Using UPET with PET-OMat-S+D3(BJ), I determine which of 14 crystals that contain phosphorus has a mean nearest-neighbour distance of 1.721 Å, to within 0.040 Å, by calculating one candidate after another.

The table lists the known mean atomic mass of each candidate.

| candidate | structure | mean atomic mass (u) |
|---|---|---|
| Al2GaInAs2P2 | Cm | 56.3 |
| Al2InAsP2 | I-4m2 | 50.9 |
| Li3PO4 | Pmn2_1 | 14.5 |
| AsPS3 | P2_1/c | 40.4 |
| In2PBr | Pmn2_1 | 85.1 |
| AlGa3B4P4N4 | P-6m2 | 28.7 |
| AlGa2P3 | Cm | 43.2 |
| In3AsP2 | Pmm2 | 80.2 |
| CaMg2BiP | P3m1 | 65.7 |
| Ga2InP3 | P3m1 | 57.9 |
| Al5AsP4 | I-4 | 33.4 |
| Ga7Sb3As3P | P1 | 79.2 |
| Al2B3PN4 | Imm2 | 17.3 |
| Cs5SrCaP3 | I-4m2 | 88.5 |

For crystals that contain phosphorus, earlier results show the mean atomic mass and the mean nearest-neighbour distance mostly rising together: a higher mean atomic mass, a larger mean nearest-neighbour distance. I choose the candidates with this in mind.

1. My first calculation is for AlGa3B4P4N4. It gives 1.832 Å.
2. With the result above the target, I go to a lower mean atomic mass and calculate Al2B3PN4 (17.3 u). It gives 1.740 Å.

This crystal is the one I was looking for, so the search ends here.